The aim is a formation energy of -0.6340 eV/atom for VMo3Te8 (Pm), within 0.0300 eV/atom, and the setting to vary is the share of Te replaced by S. Each run is an r2SCAN+D3(BJ) calculation in the unnamed plane-wave code. My calculations are limited to the following settings: 0, 37.5, 50, 75 and 100 %.

The first run, at 100 %, gives -0.9052 eV/atom.

My first run used a setting at one end of the range, and the value came out too low. That leaves settings on one side only, so I try 50 % next, which gives -0.6224 eV/atom.

That is within the tolerance, so I stop here.